## Ionisation energy screening of films that contain oxygen

Among 15 films that contain oxygen, we look for one whose ionisation energy equals 7.6 eV within 0.2 eV. The unnamed code calculates the ionisation energy at the HSE06 level for one candidate at a time. A prior r2SCAN relaxation fixes the structures used here.

Earlier calculations supply the band gap for every candidate. The table collects these values.

| candidate | crystal structure | film | band gap (eV) |
|---|---|---|---|
| LaYO3(11-20) | P-3m1 | 3.8 Å | 3.850 |
| Th2CeO6(001) | Immm | 5.8 Å | 3.113 |
| WO3(11-20) | P6/mmm | 12.4 Å | 1.860 |
| NaCoO2(11-20) | R-3m | 10.1 Å | 2.528 |
| ZrO2(101) | P4_2/nmc | 5.9 Å | 5.218 |
| ZrTiO4(100) | Pmma | 9.7 Å | 3.791 |
| NbVO5(010) | Cm | 3.7 Å | 3.809 |
| ScInCu2O4(11-20) | P-3m1 | 6.5 Å | 1.828 |
| Mg4NiO5(100) | C2/m | 17.1 Å | 0.466 |
| Li2MgZrO4(100) | I-4m2 | 4.2 Å | 5.081 |
| Li2VO2F(110) | C2/m | 7.9 Å | 1.839 |
| ScGaCu2O4(11-20) | P-3m1 | 4.6 Å | 2.143 |
| Ba3IrO6(010) | C2/m | 12.0 Å | 1.671 |
| LiNbO2(11-20) | P6_3/mmc | 7.2 Å | 1.007 |
| BaSrCa2Sb2O(100) | I4mm | 4.8 Å | 1.123 |

Earlier results show a trend within films that contain oxygen. A larger band gap mostly comes with a higher ionisation energy, which points to the next candidate.

The search begins with NbVO5(010). Its ionisation energy comes out at 7.9 eV. That is too high, so the next candidate has a smaller band gap: Th2CeO6(001), at 3.113 eV. It gives 4.8 eV. The linear estimate from the last two results points to a band gap near 3.742 eV. We take ZrTiO4(100) (3.791 eV), the nearest of those left, and get 7.4 eV. That value meets the target, which identifies this crystal and ends the search.